**On the shear strain between [11-20] and [1-100] needed for a given minimum direct gap in ZnS (wurtzite)**

At which shear strain between [11-20] and [1-100] does the minimum direct gap of ZnS (wurtzite) reach 2.548 eV, within 0.004 eV? Calculations with r2SCAN in GPAW 26.7.0 answer this. The structures used here had been relaxed beforehand with PBE. Runs could be performed at 0, +1.2, +2.4 and +3.6 % and at no other settings.

A first calculation at 0 % gives 2.634 eV. With the first run placed at the extreme end of the range and its result too high, the search could only move in one direction. +1.2 % was therefore tried next, giving 2.608 eV. The last two runs, joined by a straight line, point to about +4.0 %. The closest available setting, +3.6 %, gives 2.548 eV. The result falls within the tolerance, which concluded the search.